The aim was to find the biaxial strain in the (0001) plane at which the mean nearest-neighbour distance of CoCu (P3m1) reached 2.467 Å, within 0.002 Å. Calculations with PBE in VASP were used. Runs were possible only at -1.5, -0.75, 0, +0.75 and +1.5 %.

Run 1 was made at 0 % and gave 2.481 Å. The value so far was too high. Since stretching a crystal usually moves its atoms apart, the next run used −0.75 %, which gave 2.468 Å. This was close enough to 2.467 Å to end the search. In total it took two runs.